Matching a required transverse speed of sound within a set of crystals of two elements

This search looked for a crystal among 10 crystals of two elements whose transverse speed of sound was 3.824 km/s to within 0.090 km/s. Each candidate was calculated separately with PW91 in SIESTA. Earlier calculations had already given volume per atom for every candidate. These values are listed below.

\begin{tabular}{lrr}
\hline
candidate & structure & volume per atom (Å³) \\
\hline
KF & rock salt & 19.722 \\
NbC & rock salt & 11.332 \\
WN & NiAs type & 10.292 \\
RbF & rock salt & 23.329 \\
MgTe & zinc blende & 34.878 \\
CdSe & zinc blende & 29.242 \\
YS & rock salt & 21.172 \\
HfC & rock salt & 12.586 \\
CsF & rock salt & 27.751 \\
YIn3 & Cu3Au type & 25.201 \\
\hline
\end{tabular}

For crystals of two elements, earlier results indicated that transverse speed of sound mostly fell as volume per atom rose, with a larger volume per atom giving a lower transverse speed of sound. Candidates were chosen accordingly.

YS was calculated first and gave 3.095 km/s. Since the last result fell short of the target, KF was tried next, as its volume per atom of 19.722 Å³ was smaller. It gave 2.708 km/s. With KF, the value went the wrong way despite the rule of thumb, so volume per atom was not the only factor. The search was continued. To bring the value up toward the target, HfC was taken next for its smaller volume per atom of 12.586 Å³. The result was 3.826 km/s. Its result lay close enough to the target of 3.824 km/s, so this was the crystal that was looked for.